Which of 13 crystals that contain sulfur has a mean nearest-neighbour distance of 2.60 Å, to within 0.03 Å? We calculate the mean nearest-neighbour distance with PBEsol in GPAW, one candidate at a time.

Each candidate's mean atomic mass is already available. The table below collects these values.

\begin{tabular}{lr}
\hline
candidate & mean atomic mass (u) \\
\hline
ZnAg2GeS4 (I-4) & 60 \\
CdHg3S4 (P-43m) & 105 \\
Hg6Te3Se2S (P3m1) & 148 \\
PbS (rock salt) & 120 \\
ZnCu2GeS4 (I-42m) & 49 \\
LiTi2S4 (spinel) & 33 \\
TiMoSeS (P3m1) & 64 \\
Ge4Se3S5 (Cm) & 57 \\
SnSeSN2 (I-4m2) & 52 \\
AlMo4S8 (F-43m) & 51 \\
Sn4Pb2Se3S3 (P2/m) & 102 \\
FeAsS (P2\_1/c) & 54 \\
LiGaSeS (P2/m) & 47 \\
\hline
\end{tabular}

Among crystals that contain sulfur, a higher mean atomic mass has mostly gone together with a larger mean nearest-neighbour distance in earlier results, and this guides our choice.

1. The search opens with PbS. Its mean nearest-neighbour distance is 2.95 Å.
2. Too high, then, and so the next candidate should have a lower mean atomic mass. We take TiMoSeS (64 u) and find 2.46 Å.
3. The result is below the target. We therefore try Sn4Pb2Se3S3, with a higher mean atomic mass of 102 u, and obtain 2.93 Å.

The search stops here without finding the crystal. The rule we followed, together with what we have computed, points to a mean atomic mass between 64 u and 102 u, but no candidate left to try has a value there. Of the crystals examined, TiMoSeS came nearest, with 2.46 Å.